We are looking among 14 films that contain aluminium for one with a band gap of 1.71 eV, give or take 0.07 eV. Each candidate is calculated separately with PBE in VASP.

The table shows the mean nearest-neighbour distance of every candidate, taken from earlier calculations.

```
candidate	crystal structure	film	mean nearest-neighbour distance (Å)
MnAlInCu(110)	P4mm	8.4 Å	2.61
Y2Sc4Al3N9(10-10)	–	8 Å, Y at the surface	2.05
AlInSbAs(11-20)	R3m	7.9 Å	2.67
Sc3AlInN5(010)	Imm2	9.0 Å	2.17
SrZnAlSi2(11-20)	P3m1	8.3 Å	2.61
AlGa2P2N(010)	Cm	7.3 Å	2.05
Al2GaAs2N(100)	Imm2	5.7 Å	2.08
AlNi(001)	Pmmn	15.3 Å	2.45
Al2GaP3(100)	I-4m2	7.8 Å	2.35
Al2CoCu(010)	Pmc2_1	10.2 Å	2.45
AlSb(110)	zinc blende	8.7 Å	2.68
AlInCdO4(11-20)	R3m	6.7 Å	1.98
AlGa2InAs4(11-20)	R3m	10.3 Å	2.50
AlGaO3(001)	C2/m	5.6 Å	1.89
```

Earlier results for films that contain aluminium show that those with a larger mean nearest-neighbour distance mostly have a smaller band gap. We use this to choose the next candidate. The first calculation, for Sc3AlInN5(010), gives a band gap of 1.19 eV. Below the target, so a smaller mean nearest-neighbour distance is next: AlInCdO4(11-20) with 1.98 Å. Result: 1.23 eV. Since that is too low, we choose AlGaO3(001), with a smaller mean nearest-neighbour distance of 1.89 Å, and obtain 1.71 eV. That is close enough to 1.71 eV. This crystal is the answer, and the search took three runs.